At what biaxial strain in the (110) plane would the maximum atomic spin moment of BaMnAsP (I4/mmm) reach 2.76 μB, within 0.01 μB? Calculations with PBEsol in VASP were used to find out. Only a fixed set of settings was available for the simulations: -1.6, -0.8, 0, +0.8 and +1.6 %.

At 0 %, the starting point, the result was 2.82 μB. That was too high, and a single run could not show which way to go, so a second run followed at -0.8 %. It gave 2.76 μB. The search stopped at -0.8 %, where the value of 2.76 μB met the target. It had taken two runs.